The task is to find which of 12 crystals of space group Fm-3m has a density of 4.53 g/cm³, to within 0.20 g/cm³. Calculations with PBE in VASP give the density of one candidate at a time. The following table gives the known mean atomic mass of all candidates.

| candidate | mean atomic mass (u) |
|---|---|
| Rb2TaNbO6 | 54.1 |
| ScF3 | 25.5 |
| K2TaSbO6 | 47.7 |
| Rb2SnBr6 | 85.5 |
| Li3Cd | 33.3 |
| ScPb2AsO6 | 63.0 |
| Sr2MgMoO6 | 39.1 |
| Li6CoCl8 | 25.6 |
| RbKZn2F6 | 36.9 |
| Zr8C7N | 51.7 |
| Sr2CdReO6 | 57.0 |
| FeNi7 | 58.3 |

The search draws on a trend among crystals of space group Fm-3m: in earlier results, those with a higher mean atomic mass mostly show a higher density. For the first candidate, FeNi7, the calculation gives 8.81 g/cm³. To bring the result down, the next candidate is ScF3, whose mean atomic mass of 25.5 u is lower. It gives 4.42 g/cm³. The search therefore ends with this crystal, after two runs.